A target minimum direct gap among crystals of space group Pbam

Which of these 13 crystals of space group Pbam reaches a minimum direct gap of 3.29 eV? A miss of up to 0.10 eV is allowed. We compute the minimum direct gap of one candidate after another, using r2SCAN in VASP 6.6.1.

We start from known values. Earlier calculations give the volume per atom listed here for each candidate.

| candidate | volume per atom (Å³) |
|---|---|
| Nb2Pd3S8 | 20.8 |
| Ta2S5 | 26.4 |
| Sr2PbO4 | 15.8 |
| PbZrO3 | 14.4 |
| Ca2PbO4 | 13.9 |
| Nb2Se5 | 30.2 |
| Cd2PbO4 | 13.5 |
| Nb2Pd3Te8 | 28.1 |
| Ba2PbO4 | 17.9 |
| Ca2SnO4 | 13.1 |
| V2O5 | 13.6 |
| Zn2SnO4 | 11.6 |
| Ca2GeO4 | 11.9 |

We use a rule from earlier results for crystals of space group Pbam. A larger volume per atom usually comes with a smaller minimum direct gap. This guides the choice.

We begin with Sr2PbO4. It gives 2.01 eV.

A smaller volume per atom should bring the value up. So we try Ca2GeO4, at 11.9 Å³. The result is 3.54 eV.

A straight line through the last two results puts the target at a volume per atom of about 12.5 Å³. Of the candidates left, Ca2SnO4 comes nearest, at 13.1 Å³, and it gave 3.47 eV.

This is above the target. Next comes PbZrO3, whose volume per atom is larger: 14.4 Å³. It gives 3.24 eV.

So this crystal is the one sought. We stop here.